Among 10 crystals of space group R3m, we look for one that reaches a mean nearest-neighbour distance of 3.0912 Å, within 0.0300 Å, calculating each candidate with r2SCAN+rVV10 in VASP 6.6.1.

The table below lists the mean atomic mass of each candidate, which is already known:

| candidate | mean atomic mass (u) |
|---|---|
| HfPbO3 | 86.7 |
| InGe2SbS5 | 60.2 |
| InGe2SbSe5 | 86.3 |
| GeSb2Te2S2 | 90.8 |
| GeSb2S4 | 63.5 |
| Si2GeN4 | 26.4 |
| SnTe | 123.2 |
| WSeS | 98.3 |
| InGe2SbTe5 | 113.3 |
| NbS2 | 52.3 |

To choose among the candidates, the search uses what earlier results show for crystals of space group R3m, namely that a higher mean atomic mass mostly comes with a larger mean nearest-neighbour distance. A first calculation for InGe2SbS5 yields 2.5615 Å. The value falls short, so the search moves to a higher mean atomic mass. WSeS, at 98.3 u, returns 2.4491 Å. The value for WSeS moves the wrong way. Clearly the mean atomic mass is not all that counts. Since the value is too low, we choose SnTe, with a higher mean atomic mass of 123.2 u. The calculation gives 3.0746 Å. This crystal is therefore the one the search looks for.